## Screening of crystals of four elements by mean nearest-neighbour distance

A crystal with a mean nearest-neighbour distance of 2.184 Å (tolerance 0.030 Å) is sought among 11 crystals of four elements. Each candidate is calculated in turn, using PBEsol in VASP. Known mean atomic masses of the candidates:

| candidate | mean atomic mass (u) |
|---|---|
| Ba2CaWO6 (Fm-3m) | 59.5 |
| ZnAu2SnSe4 (I-42m) | 111.7 |
| AlGa3In8P12 (P1) | 63.6 |
| NbCu3Se3S (R3m) | 69.1 |
| Cs2SnBrCl5 (I4mm) | 71.3 |
| GaAuTeS (Aem2) | 106.6 |
| WSi2GeO8 (P3) | 36.7 |
| Al4GeSb2Te (I-42m) | 69.0 |
| NbIr2RuO8 (Imm2) | 58.9 |
| Sc3Al4GaN8 (Cm) | 26.5 |
| ZnGa2GeN4 (I-42m) | 41.7 |

Among crystals of four elements, earlier results indicate that a higher mean atomic mass mostly goes with a larger mean nearest-neighbour distance. The choice of candidates was guided by this. The search begins with WSi2GeO8, which gives 1.658 Å. To raise the value, Cs2SnBrCl5 is calculated (mean atomic mass 71.3 u, higher): 2.743 Å. From a straight line through the latest two points, a mean atomic mass of about 53.5 u is expected. NbIr2RuO8 (58.9 u) is calculated next: 1.971 Å. A straight line through the last two results puts the target at a mean atomic mass of about 62.3 u. Of those left, AlGa3In8P12 comes nearest (63.6 u) and gives 2.436 Å. This is too high, so a crystal with a lower mean atomic mass is taken next: Ba2CaWO6, with 59.5 u. It gives 2.171 Å. Result accepted: Ba2CaWO6, with 2.171 Å against a target of 2.184 Å, after five runs in all.